We look for the biaxial strain in the (001) plane at which CeO2 (fluorite) has a maximum zone-centre phonon frequency without LO shift of 439.17 cm⁻¹, within 0.60 cm⁻¹, and run PBEsol calculations in VASP to find it. We pick the answer from 0, +0.75, +1.5 and +2.25 %, because those are the only settings we can run.

The first run, at 0 %, gives 435.08 cm⁻¹. We begin at the edge of the range and get a value that is too low. This leaves one direction open, so we continue with +0.75 % and obtain 439.55 cm⁻¹. That is close enough to the target of 439.17 cm⁻¹, and the search ends. Between the runs, an interpolation puts exactly 439.17 cm⁻¹ at about +0.686 %.